How the pressure sets the minimum direct gap of ZnF2 (rutile)

We set out to find which pressure gives ZnF2 (rutile) a minimum direct gap of 6.065 eV, within 0.009 eV, by calculating with HSE06 in VASP 6.6.1. Before any of these values were calculated, the structures were relaxed using PBEsol. The choice is limited, as the calculations can be carried out only at 0, 4, 8 and 16 GPa.

At 8 GPa, the starting point, the result is 6.149 eV. So far the value is too high, and with a single run there is no telling which direction helps. At 16 GPa, the second run gives 6.237 eV. A linear estimate from the last two runs points to roughly 0.4 GPa, so the next run is at 0 GPa, the nearest available, giving 6.066 eV. The result is within the tolerance, so the search finishes after three runs.